The question here is which of 9 crystals that contain fluorine has a minimum direct gap of 8.917 eV, within 0.200 eV, with the minimum direct gap calculated for one candidate at a time at the HSE06@PBE level in GPAW 26.7.0. All crystals were first relaxed at the LDA level, and these structures were then used throughout. For all candidates the mean atomic mass is available in advance, as the following table shows.

| candidate | mean atomic mass (u) |
|---|---|
| CaF2 (fluorite) | 26.0 |
| MgZnF4 (Cmmm) | 27.6 |
| RbF (rock salt) | 52.2 |
| BaCdSbF (P4/nmm) | 97.6 |
| CsGaF4 (I-4m2) | 46.4 |
| KF (rock salt) | 29.0 |
| PbClF (P4/nmm) | 87.2 |
| NaF (rock salt) | 21.0 |
| LiF (rock salt) | 13.0 |

Earlier results for crystals that contain fluorine point to a common trend: where the mean atomic mass is higher, the minimum direct gap is mostly smaller. This relation guided the choice of candidates.

1. CsGaF4 is taken as the first candidate and yields 8.143 eV.
2. Since the target is undershot, the next candidate is KF, whose mean atomic mass is lower at 29.0 u, and it returns 8.901 eV.

As this result meets the target within the tolerance, this crystal is the one being looked for, and the search was complete after two runs.